To establish the strain along [100] under uniaxial stress at which the mean nearest-neighbour distance of Si3Ge5 (Pmm2) equaled 2.4070 Å to within 0.0004 Å, a series of Tersoff calculations was run in LAMMPS 22 Jul 2025. Only the settings -1.5, -0.75, 0, +0.75 and +1.5 % were available for the calculations.

At 0 %, the initial run resulted in 2.4053 Å. The value obtained so far was too low. Since stretching a crystal usually moves its atoms apart, the search moved to +1.5 %, which gave 2.4077 Å. Drawing a straight line through the last two points gave an estimate of about +1.06 %. The nearest available setting was +0.75 %, which gave 2.4067 Å. The result was accordingly accepted as matching the target of 2.4070 Å, and the search was stopped.